Calculations with LAK in VASP 6.6.1, made for one candidate at a time, are used to identify which of 12 crystals that contain copper has a minimum direct gap of 1.161 eV, within 0.050 eV. The geometries come from an earlier relaxation with PBE.

The mean atomic mass is already known for every candidate and is listed below.

```json
[
  {"candidate": "ScInCu2O4 (P-3m1)", "mean atomic mass (u)": 44},
  {"candidate": "Cu3TeS3Cl (R3m)", "mean atomic mass (u)": 56},
  {"candidate": "Cu4SiCO6 (C2)", "mean atomic mass (u)": 33},
  {"candidate": "NaCuCl2 (P4/mmm)", "mean atomic mass (u)": 39},
  {"candidate": "Cu4SnP10 (R3m)", "mean atomic mass (u)": 46},
  {"candidate": "KZrCuS3 (Cmcm)", "mean atomic mass (u)": 48},
  {"candidate": "Cu4SnAs10 (R3m)", "mean atomic mass (u)": 75},
  {"candidate": "YCuO2 (R-3m)", "mean atomic mass (u)": 46},
  {"candidate": "KLiCu2Te2 (P-3m1)", "mean atomic mass (u)": 71},
  {"candidate": "ZrCuAgS3 (Cmcm)", "mean atomic mass (u)": 60},
  {"candidate": "CuAgS (Cmcm)", "mean atomic mass (u)": 68},
  {"candidate": "ScInCu2O4 (P2/m)", "mean atomic mass (u)": 44}
]
```

Earlier results for crystals that contain copper show that those with a higher mean atomic mass mostly have a smaller minimum direct gap, and this guides the choice.

1. For the first candidate, ZrCuAgS3, the minimum direct gap comes out as 0.895 eV.
2. Because the last result is too low, Cu3TeS3Cl is chosen next for its lower mean atomic mass, 56 u. It yields 1.150 eV.

In total two runs were needed to find the crystal that was looked for.